**Matching a set mean nearest-neighbour distance within crystals of three elements**

This entry identifies which of 13 crystals of three elements has a mean nearest-neighbour distance of 2.47 Å, within 0.04 Å. It calculates the mean nearest-neighbour distance for one candidate at a time with vdW-DF-cx in VASP.

For every candidate, the mean atomic mass is already known and appears in the table.

```
candidate         structure  mean atomic mass (u)
HfGeO4                 Cmmm                 52.52
GaAlN2                 P3m1                 31.18
Hg2PbP2               P-4m2                134.07
Zn2SeS                 R-3m                 60.45
LaNbO3     cubic perovskite                 55.96
ScGaN2                 P3m1                 35.67
HgPbTe2               P-4m2                165.75
V2AlC              P6_3/mmc                 35.22
TiSeS                  P3m1                 52.97
InBN2                  P3m1                 38.41
MoSeS                 P-6m2                 68.99
Na4Se5S                  Cm                 51.89
TaNbN2                 Imm2                 75.47
```

In earlier results for crystals of three elements, the mean nearest-neighbour distance is mostly larger when the mean atomic mass is higher. The candidates are chosen with this in mind. Starting with V2AlC, the search obtains 2.18 Å. The value is too low, so MoSeS, with a higher mean atomic mass of 68.99 u, comes next and gives 2.47 Å. With this match, the search concludes after two runs.